A prescribed lattice parameter b for Mn3Ni7PdPt (Pmmm) and the pressure required to reach it

The aim is to find the pressure that brings the lattice parameter b of Mn3Ni7PdPt (Pmmm) to 3.633 Å, within 0.002 Å. This is done by a sequence of calculations with SOGGA in VASP. The settings open to calculation are restricted to 0, 1.5, 3 and 6 GPa.

The search is begun at 1.5 GPa, where 3.641 Å is obtained.

The value obtained so far is too high. Since pressure usually shortens the lattice parameters, the next run is made at 3 GPa, which gives 3.633 Å. With this result the target of 3.633 Å is reached within the tolerance, and the search is ended.